# Finding the share of Ge replaced by Si that gives Ge3N4 (I-43d) a chosen formation energy

For Ge3N4 (I-43d), the question is at which share of Ge replaced by Si the formation energy reaches -1.126 eV/atom, within 0.030 eV/atom. Calculations with PBEsol in the unnamed plane-wave code answer it one run at a time. It helps to keep in mind that the calculations cover just 33.3, 50, 83.3 and 100 %, and nothing beyond these settings.

We begin at 83.3 %, which gives -0.961 eV/atom. The value is above the target, but from one run we cannot yet tell which way the setting should change. A second run at 50 % gives -0.620 eV/atom. A straight line through the last two runs reaches the target at about 99 %. The nearest available setting is 100 %, which gives -1.135 eV/atom. That result lies within the tolerance, and the search ends here, after three runs.